Search for the strain along [010] under uniaxial stress that gives AlGa3O6 (Cm) a target transverse strain

Sought: the strain along [010] under uniaxial stress at which the transverse strain of AlGa3O6 (Cm) reaches -0.53 %, within 0.06 %. This is answered by calculations with PBEsol in VASP 6.6.1. The available settings are limited to -2, -1, +1 and +2 %.

The first run is made at -1 %. Result: 0.29 %. The value so far is too high. Since a crystal that is stretched in one direction usually shrinks across it, +1 % was run next. It gave -0.28 %. The last two runs, joined by a straight line, point to about +1.9 %. At +2 %, the nearest available, -0.55 % is obtained. This result lies within the tolerance, so no further runs are needed. Total: three runs.